At which biaxial strain in the (0001) plane does the mean nearest-neighbour distance of Au3Pt2 (R-3m) reach 2.825 Å, within 0.001 Å? I answer this question with calculations using EAM in LAMMPS. Calculations are available only at the following settings: -2, -1, 0, +1 and +2 %.

At -1 %, the starting point, the result is 2.821 Å. The value is below the target, and a single run does not show which way to go. A second calculation at +1 % gives 2.805 Å. That step moved the value away from the target. The next run was therefore on the other side, at -2 %, and gives 2.828 Å. Between -2 % and -1 %, which are adjacent among the available settings, the result passes through 2.825 Å, but neither setting gives a value within the tolerance. I therefore report -2 % as the closest, with 2.828 Å. Linear interpolation places the target at about -1.6 %.

All of the runs discussed so far appear in the table that follows, in the order in which I performed them.

```
strain (%)  mean nearest-neighbour distance (Å)
-1                                        2.821
1                                         2.805
-2                                        2.828
```